The task is to find, among 16 crystals that contain phosphorus, one with a band gap of 0.462 eV to within 0.080 eV. I run revPBE in GPAW for one candidate after another. The geometries come from a prior relaxation carried out with PBE. The candidates and their known mean atomic mass are as follows.

| candidate | mean atomic mass (u) |
|---|---|
| Cu2GeBiP (P4mm) | 87.94 |
| AuB3P3 (Pm) | 46.05 |
| GaP (wurtzite) | 50.35 |
| In3BAs2P2 (Cm) | 70.88 |
| AlInAsP (Pmm2) | 61.92 |
| MgAgP (Pnma) | 54.38 |
| LiMgP (Pnma) | 20.74 |
| Al5GaP6 (Cm) | 32.54 |
| AlGa2InP4 (Cm) | 50.64 |
| MnCrP2 (P-3m1) | 42.22 |
| Al2In2SbAsP2 (Pm) | 67.78 |
| InP (wurtzite) | 72.90 |
| BaNa2MgP2O8 (P-3) | 28.40 |
| Ga6SbAsP4 (Cm) | 61.58 |
| Ga5Sb4P (Imm2) | 86.66 |
| AlGa2P2N (Imm2) | 40.40 |

For crystals that contain phosphorus, earlier results link a higher mean atomic mass to a lower value of band gap in most cases. I pick candidates with this in mind. My first run is for AlGa2InP4, and the result is 1.121 eV. Above the target. A crystal with a higher mean atomic mass comes next, AlInAsP with 61.92 u, giving 0.970 eV. Too high, so I move to a higher mean atomic mass and pick In3BAs2P2 (70.88 u). The result is 0.000 eV. A linear estimate from the last two results gives a mean atomic mass of roughly 66.61 u. The closest remaining candidate is Al2In2SbAsP2 (67.78 u), which yields 0.403 eV. That matches the target of 0.462 eV within the tolerance, and I stop after four runs.